Task: find which of 16 crystals of space group R-3m had a heat capacity at 300 K of 23.68 J/(K·mol of atoms), within 0.40 J/(K·mol of atoms). The heat capacity at 300 K was calculated with PBEsol in VASP, one candidate at a time. For each candidate the volume per atom had been calculated before. The table gives these values.

```
candidate  volume per atom (Å³)
TiTaC2                   10.473
RbLaO2                   19.289
CaHgO2                   17.155
RbScSe2                  26.694
NaInSe2                  23.804
RbYO2                    16.730
Al4C3                    11.486
InAgSe2                  21.711
LiSbTe2                  27.367
NaYO2                    13.663
Li                       20.070
Ti2AlB6                   8.375
NaYS2                    22.061
Al3Ag                    16.262
V2MoB6                    8.024
CsLaS2                   31.518
```

For crystals of space group R-3m, earlier results showed volume per atom and heat capacity at 300 K rising together: where the volume per atom was larger, the heat capacity at 300 K was mostly higher as well. The candidates were chosen accordingly.

A first calculation on InAgSe2 gave a heat capacity at 300 K of 25.53 J/(K·mol of atoms).

The last result was above the target. Next was RbYO2, chosen for its smaller volume per atom of 16.730 Å³, and it gave 22.15 J/(K·mol of atoms).

A straight line through the last two results put the target at a volume per atom of about 18.985 Å³. Of those left, RbLaO2 came nearest (19.289 Å³) and gave 23.08 J/(K·mol of atoms).

The last two results, joined by a straight line, placed the target near a volume per atom of 20.940 Å³. The nearest candidate left, Li at 20.070 Å³, was run next and gave 23.45 J/(K·mol of atoms).

That matched the target of 23.68 J/(K·mol of atoms) within the tolerance, and the search among crystals stopped here.